Screening crystals of space group P-43m that contain germanium by longitudinal speed of sound

Among 13 crystals of space group P-43m that contain germanium, which one reaches a longitudinal speed of sound of 5.29 km/s, within 0.20 km/s? We calculate the longitudinal speed of sound with MACE-MPA-0 in MACE, candidate by candidate. Previous calculations already give one property for each candidate. That property is the mean nearest-neighbour distance. The table shows it.

| candidate | mean nearest-neighbour distance (Å) |
|---|---|
| GeSn3Pb4 | 2.84 |
| Ge5C3 | 2.09 |
| Ti4Pt4Si3Ge | 2.55 |
| Si5Ge3 | 2.39 |
| Zr3GeO8 | 1.99 |
| Zr3Ge4Sn | 2.66 |
| Y4Pt4GeSn3 | 2.85 |
| GeSn4C3 | 2.29 |
| Ge5Sn3 | 2.56 |
| SiGe7 | 2.44 |
| GePb4C3 | 2.40 |
| Ge4SnPb3 | 2.71 |
| Si3Ge5 | 2.42 |

The trend holds within crystals of space group P-43m that contain germanium. Earlier results link a larger mean nearest-neighbour distance to a lower longitudinal speed of sound in most cases. So the mean nearest-neighbour distance guides the choice.

The search begins with Si3Ge5, which gives 5.64 km/s.

Too high. The next choice is SiGe7, whose mean nearest-neighbour distance is larger, at 2.44 Å. Its result is 5.22 km/s.

That crystal meets the target of 5.29 km/s. The search ends after two runs.